Which of the crystals of space group P-6m2 that contain vanadium has the wanted density?

Here the question is which of 12 crystals of space group P-6m2 that contain vanadium has a density of 4.624 g/cm³, within 0.300 g/cm³. To answer it, I calculate the density with PET-OMAD-S in UPET, one crystal at a time.

The mean atomic mass of each candidate is already known and is listed below.

| candidate | mean atomic mass (u) |
|---|---|
| TiVC2 | 30.71 |
| V6GePb | 73.19 |
| V4AsPC2 | 41.71 |
| VWC2 | 64.70 |
| Hf7V | 162.55 |
| VW4N5 | 85.63 |
| VMoN2 | 43.73 |
| HfNbV2N4 | 53.66 |
| Ta2V2CN3 | 64.73 |
| ScTi6V | 47.89 |
| V6SiGe | 50.80 |
| NbVN2 | 42.97 |

I choose the next candidate using a trend from earlier results: in crystals of space group P-6m2 that contain vanadium, a higher mean atomic mass mostly comes with a higher density.

I begin the search with NbVN2 and obtain a density of 7.449 g/cm³. To bring the value down, I go to a crystal with a lower mean atomic mass: TiVC2 (30.71 u). It gives 4.598 g/cm³. This crystal meets the requirement, so no further candidates need to be checked.